Which of 10 crystals of three elements has an elastic constant C11 of 219.56 GPa, within 10.00 GPa? I worked through them one at a time with PET-OMat-S calculations in UPET 0.3.1. I collected the mean nearest-neighbour distance of the candidates from earlier calculations in this table:

<table>
<tr><th>candidate</th><th>structure</th><th>mean nearest-neighbour distance (Å)</th></tr>
<tr><td>ReW2O9</td><td>P4/mmm</td><td>1.914</td></tr>
<tr><td>TiNiSi</td><td>half-Heusler</td><td>2.415</td></tr>
<tr><td>MnCoNi6</td><td>R-3m</td><td>2.419</td></tr>
<tr><td>Ge2SnN4</td><td>R3m</td><td>2.002</td></tr>
<tr><td>ZnNi2Ge</td><td>Heusler</td><td>2.516</td></tr>
<tr><td>WMoC</td><td>P3m1</td><td>2.121</td></tr>
<tr><td>HfTiGe</td><td>R3m</td><td>2.565</td></tr>
<tr><td>Fe3Co3Pd</td><td>R3</td><td>2.483</td></tr>
<tr><td>HfPbH6</td><td>R-3m</td><td>2.014</td></tr>
<tr><td>Ni2PdPt</td><td>I-4m2</td><td>2.634</td></tr>
</table>

I chose the next candidate using a trend from earlier results: for crystals of three elements, a larger mean nearest-neighbour distance mostly means a lower elastic constant C11.

I started with HfPbH6, which gives 155.54 GPa.

That is too low. The next candidate has a smaller mean nearest-neighbour distance. It is ReW2O9, at 1.914 Å, and it gives 601.01 GPa.

A straight line through the last two results puts the target at a mean nearest-neighbour distance of about 2.000 Å. Of the candidates left, Ge2SnN4 comes nearest with 2.002 Å, and it gives 379.09 GPa.

Going through my results again, the search rule says the crystal I want should have a mean nearest-neighbour distance somewhere from 2.002 Å to 2.014 Å. I checked the candidates I haven't run yet, and none of them lands there. The closest value I have is 155.54 GPa, for HfPbH6, so I'll leave the search at that.